The goal is a mean nearest-neighbour distance of 2.468 Å for Ti3IrSi4 (Pm), within 0.001 Å, by adjusting the strain along [100] under uniaxial stress. The runs below were done with r2SCAN in the unnamed plane-wave code. Only the following settings can be run: -2.25, -1.5, -0.75 and 0 %.

Starting at 0 %, the calculation gives 2.475 Å.

So far the result is too high, and because stretching a crystal usually moves its atoms apart, the search moves to -1.5 %. That run gives 2.460 Å.

Fitting a straight line to the last two runs gives roughly -0.70 %. Taking the nearest available setting, -0.75 %, the result is 2.468 Å.

This result is close enough to 2.468 Å, and the search ends after three runs.